Determination of the strain along [100] under uniaxial stress at which Si2Ge3SnN8 (Pm) attains a specified minimum direct gap

The question considered is which strain along [100] under uniaxial stress brings the minimum direct gap of Si2Ge3SnN8 (Pm) to 2.04 eV, with a tolerance of 0.01 eV. It is answered by PBEsol calculations in VASP. The search is restricted to the computed settings, namely 0, +0.8, +1.6 and +2.4 %.

The search begins at +1.6 %, where the result is 2.10 eV. This is above the target. Since one run does not show which direction to take, a second run is made at 0 %, giving 2.19 eV.

A straight line through the last two runs reaches the target at about +2.67 %. The nearest available setting is +2.4 %, which gives 2.04 eV. The target is reached at +2.4 %, where the result is 2.04 eV, after three runs.